The target is a maximum zone-centre phonon frequency without LO shift of 151.05 cm⁻¹, within 30.00 cm⁻¹. There are 15 crystals that contain rubidium to choose from. Candidates are calculated one by one, using PBE in VASP. The table lists the mean atomic mass of each candidate. These values are already known.

```
candidate           mean atomic mass (u)
RbCl (P6_3/mmc)                       60
Cs2RbYF6 (Fm-3m)                      55
Cs2RbCl3 (I4/mmm)                     76
RbAlO2 (Pna2_1)                       36
Cs2RbBiF6 (Fm-3m)                     67
CsRbSnI6 (F-43m)                     122
RbBiO2 (C2/c)                         82
Rb3PtO2 (P4_2/mnm)                    81
Rb2SiF6 (Fm-3m)                       35
RbLuS2 (R-3m)                         81
RbO (Immm)                            51
Rb4SnS4 (P-43m)                       65
RbYS2 (R-3m)                          60
RbBr (rock salt)                      83
Rb2NiF6 (Fm-3m)                       38
```

Earlier results for crystals that contain rubidium show a trend. Those with a higher mean atomic mass mostly have a lower maximum zone-centre phonon frequency without LO shift. This guides the choice. The first candidate is Cs2RbYF6. Its maximum zone-centre phonon frequency without LO shift comes out at 465.41 cm⁻¹. Too high. The next candidate needs a higher mean atomic mass. That is RbBiO2, at 82 u. Its result is 522.59 cm⁻¹. This step went the wrong way. RbBiO2 was chosen for its mean atomic mass, but the result moved away. The mean atomic mass alone does not decide. The search continues. A value that is too high calls for a higher mean atomic mass, so CsRbSnI6, whose mean atomic mass is 122 u, is calculated next, giving 151.43 cm⁻¹. The search ends here. This crystal is the one sought.